Setting the volume per atom of Al4AsP3 (R3m) by way of the strain along [1-100] under uniaxial stress

The target for Al4AsP3 (R3m) is a volume per atom of 21.130 Å³, within 0.010 Å³. The setting to find is the strain along [1-100] under uniaxial stress, and SevenNet-l3i5 calculations in SevenNet 0.13.0 are used for it. Calculations can be done at -3, -2, -1 and 0 % and at no other setting.

The search begins at −2 %, with a result of 21.217 Å³. We are too high at the moment. Since stretching a crystal usually gives it more volume, −3 % is the sensible next step. It comes out at 21.125 Å³. Close enough to the target of 21.130 Å³. The search ends after two runs.